How the biaxial strain in the (0001) plane controls the band gap of BaTiO3 (R3m)

In this exercise we ask at which biaxial strain in the (0001) plane the band gap of BaTiO3 (R3m) reaches 4.13 eV, within 0.02 eV. We answer the question with G0W0@PBEsol calculations in VASP. The crystal structures used here had been relaxed beforehand with PBE. For this task, the runs have been set up at -2, -1, 0, +1 and +2 % and at no other settings.

We begin with a run at 0 %, which gives 4.31 eV. This is too high, and from a single run we cannot tell which way to go, so we make a second run at -1 %. It gives 4.24 eV. If we draw a straight line through the two most recent results, it meets the target near -2.6 %. We therefore run at -2 %, the closest setting we can use, and get 4.12 eV. The result is within the accepted tolerance, so we can stop.